# Locating, among crystals of space group P31m that contain phosphorus, a crystal of given shear modulus

Among 15 crystals of space group P31m that contain phosphorus, I looked for one with a shear modulus of 35 GPa within 3 GPa, calculating the shear modulus with MACE-MPA-0 in MACE 0.3.16 for one candidate at a time. Earlier calculations provide the mean nearest-neighbour distance for each of the candidates. These values are collected in the table below.

```
candidate	mean nearest-neighbour distance (Å)
YSc3Ga3In2P9	2.61
Al3GaIn2P6	2.41
AlGa2B3P3N3	1.80
Al6As3P2N	2.22
Ga6Sb3AsP2	2.48
Sc2AlGa3P5N	2.26
Al2GaB3P3N3	1.79
Al3B3SbP2N3	1.79
B6P5N	1.84
Ga6Sb3As2P	2.49
In6As3P2N	2.45
Al6Sb3As2P	2.49
Mg3Si2GeP6	2.31
B6AsP2N3	1.71
Sc2AlGa3P6	2.41
```

Earlier results for crystals of space group P31m that contain phosphorus show that those with a larger mean nearest-neighbour distance mostly have a lower shear modulus. I used this trend to guide the choice of candidates. My first calculation was for Sc2AlGa3P5N, giving 15 GPa. That is too low. Moving to a smaller mean nearest-neighbour distance, I calculated B6P5N, whose mean nearest-neighbour distance is 1.84 Å, and found 96 GPa. A linear estimate from the last two results places the target near a mean nearest-neighbour distance of 2.16 Å. The nearest remaining candidate is Al6As3P2N, with 2.22 Å, which gave 34 GPa. This agrees with 35 GPa within the tolerance, so no further candidates needed to be examined.